This search looks for the biaxial strain in the (001) plane that brings the volume per atom of CdZnS2 (P-4m2) to 22.08 Å³, within 0.02 Å³, using PBEsol in VASP 6.6.1. We can run at 0, +0.75, +1.5 and +2.25 %, nothing in between.

Run one is at 0 % and gives 21.87 Å³. Stretching a crystal usually gives it more volume. With the current value too low, that points to +1.5 %, which gives 22.09 Å³. Target reached within the tolerance after two runs, so no further runs are needed. By interpolation between the runs, the setting for exactly 22.08 Å³ is about +1.432 %.